Locating the biaxial strain in the (11-20) plane at which Mg (hcp) attains a required minimum optical phonon frequency

Using LAMMPS with EAM, we determined which biaxial strain in the (11-20) plane brings the minimum optical phonon frequency of Mg (hcp) to 112.19 cm⁻¹, allowing a deviation of 0.90 cm⁻¹. Runs are available at -2.4, -1.6, -0.8 and 0 % and at no other settings.

The first run, at 0 %, gives 131.44 cm⁻¹. Since the first run was made at an extreme setting and the value obtained was too high, the remaining settings all lie on one side. Of these, -0.8 % is the next, and it gives 126.79 cm⁻¹. The change is in the correct direction but too small. A run at -1.6 %, further along, gives 120.26 cm⁻¹. The last two values, joined by a straight line, point to about -2.59 %. Since -2.4 % is the closest available setting, it was used next and gives 112.74 cm⁻¹. With the target of 112.19 cm⁻¹ now matched within the tolerance, the search ends after four runs.